### Screening of crystals of space group I-42m for a given maximum zone-centre phonon frequency without LO shift

This section searches 11 crystals of space group I-42m for a maximum zone-centre phonon frequency without LO shift of 253 cm⁻¹ ± 20 cm⁻¹. Calculations use MACE-MPA-0 in MACE 0.3.16, one candidate at a time. Earlier calculations give the following volume per atom for each candidate.

| candidate | volume per atom (Å³) |
|---|---|
| Au2HgGeS4 | 23.4 |
| Cu3PTe4 | 26.3 |
| NaLaHf2O6 | 13.5 |
| NaLaZr2O6 | 14.0 |
| BaCaRu2O6 | 12.7 |
| NaLaTi2O6 | 11.8 |
| BaHfAl2O6 | 11.1 |
| RbScTi2O6 | 11.6 |
| SrCaHf2O6 | 13.5 |
| SrCaPb2Se6 | 32.1 |
| V2CrO6 | 10.7 |

Earlier results for crystals of space group I-42m show that those with a larger volume per atom mostly have a lower maximum zone-centre phonon frequency without LO shift. This guides the choice of candidates. The first candidate is BaHfAl2O6. Its maximum zone-centre phonon frequency without LO shift is 680 cm⁻¹. The value is too high. Au2HgGeS4, whose volume per atom is larger at 23.4 Å³, is calculated next and gives 294 cm⁻¹. A straight line through the last two results puts the target at a volume per atom of about 24.7 Å³. Of the candidates left, Cu3PTe4 comes nearest, at 26.3 Å³, and it gives 258 cm⁻¹. Search complete: this crystal meets 253 cm⁻¹.